Among 12 crystals of space group Pmm2 that contain antimony, one is sought whose Young's modulus is 59.91 GPa, within 4.00 GPa. Each candidate is calculated in turn, using SevenNet-l3i5 in SevenNet 0.13.0. Earlier calculations give the formation energy for every candidate. They are listed below.

| candidate | formation energy (eV/atom) |
|---|---|
| Pt4PbBi2Sb | -0.319 |
| TaNb3Sb2As2 | -0.348 |
| In6Sb3AsP2 | -0.164 |
| Al3BSb2As2 | -0.080 |
| In3SbAsP | -0.194 |
| In2Ni6BiSb | -0.042 |
| Hf3Ta3Sb2 | -0.186 |
| Al2In2Sb3P | -0.195 |
| CuAg2Sb | 0.084 |
| Al3GaSb2As2 | -0.282 |
| GaAg6Sb | 0.006 |
| AlGaIn2Sb4 | -0.132 |

The choice is guided by earlier results. For crystals of space group Pmm2 that contain antimony, those with a higher formation energy mostly show a lower Young's modulus. GaAg6Sb is the first candidate. Its Young's modulus is 28.41 GPa. This is too low. So the next candidate should have a lower formation energy. It is AlGaIn2Sb4, with a formation energy of -0.132 eV/atom. It gives 39.16 GPa. The result is too low. The next candidate is Al2In2Sb3P, with a lower formation energy of -0.195 eV/atom. It gives 52.43 GPa. Since this is too low, Al3GaSb2As2 is chosen next. Its formation energy, -0.282 eV/atom, is lower. It gives 61.33 GPa. So this crystal meets the target of 59.91 GPa. The search stops.